### Screening crystals with the rock-salt structure for a target elastic constant C12

Among 13 crystals with the rock-salt structure, we searched for one with an elastic constant C12 of 63 GPa, within 4 GPa, calculating one candidate at a time with CP2K at the optB88-vdW level. Table entries below give the mean nearest-neighbour distance of each candidate as known from earlier calculations.

<table>
<tr><th>candidate</th><th>mean nearest-neighbour distance (Å)</th></tr>
<tr><td>CdSe</td><td>2.88</td></tr>
<tr><td>HfB</td><td>2.42</td></tr>
<tr><td>TaN</td><td>2.20</td></tr>
<tr><td>TiB</td><td>2.27</td></tr>
<tr><td>InN</td><td>2.37</td></tr>
<tr><td>LaS</td><td>2.95</td></tr>
<tr><td>CaS</td><td>2.85</td></tr>
<tr><td>TaSi</td><td>2.58</td></tr>
<tr><td>PbSe</td><td>3.14</td></tr>
<tr><td>YS</td><td>2.76</td></tr>
<tr><td>ZnS</td><td>2.56</td></tr>
<tr><td>ZrN</td><td>2.31</td></tr>
<tr><td>TiC</td><td>2.17</td></tr>
</table>

Among crystals with the rock-salt structure, a larger mean nearest-neighbour distance has mostly gone with a lower elastic constant C12 in earlier results, and the choice of candidates is guided by this. A first calculation for TiC gives 122 GPa. The value lies above the target, and the next candidate, TaSi, has a larger mean nearest-neighbour distance of 2.58 Å. It yields 45 GPa. A linear estimate from the last two results places the target near a mean nearest-neighbour distance of 2.48 Å. The closest remaining candidate is HfB, with 2.42 Å. It gives 60 GPa. Since this lies within the tolerance, this crystal is the one that was looked for, and three runs were needed in all.